Using VASP with r2SCAN+D4, we calculate the elastic constant C11 of 11 crystals of three elements one at a time, until one reaches 126.0 GPa within 4.0 GPa. Known values of the volume per atom, taken from earlier calculations, are given for all candidates in the table.

```
candidate            volume per atom (Å³)
Mg4Te3Se (P3m1)                    31.396
CdH2O2 (P-3m1)                      9.794
InB3N4 (P-43m)                      8.020
MgHgSe2 (P3m1)                     27.615
CsCdSb (P4/nmm)                    36.508
K4SeS (R-3m)                       35.481
KCdSb (P4/nmm)                     31.674
MgHgTe2 (P3m1)                     34.237
K2IBr (P4/mmm)                     34.955
In2AsP (R-3m)                      21.601
CsKS (half-Heusler)                39.930
```

The choice is guided by earlier results for crystals of three elements: where the volume per atom is larger, the elastic constant C11 is mostly lower.

First up is MgHgSe2: 72.6 GPa. Too low. Moving to a smaller volume per atom, we try In2AsP (21.601 Å³) and get 127.3 GPa. This crystal is the one sought, so the search ends after two runs.